To locate the pressure at which MgAu (CsCl type) attains a melting point of 1678.56 K within 40.00 K, we performed PBEsol calculations in VASP at several settings. Melting was simulated with a machine-learned potential, and the result corrected to PBEsol. Within the present set of calculations, the setting can take only the values 0, 4, 8 and 12 GPa, and values in between are not accessible.

We begin at 0 GPa, where the calculation yields 1353.23 K. With the first run placed at the outermost setting and its result below the target, every remaining candidate lies on one side. The next step is 8 GPa, and it gives 1874.60 K. A straight line through the last two runs reaches the target at about 5.0 GPa. The nearest available setting is 4 GPa, and there the calculation gives 1661.73 K. The result therefore agrees with the target of 1678.56 K within the tolerance, and no further runs are needed.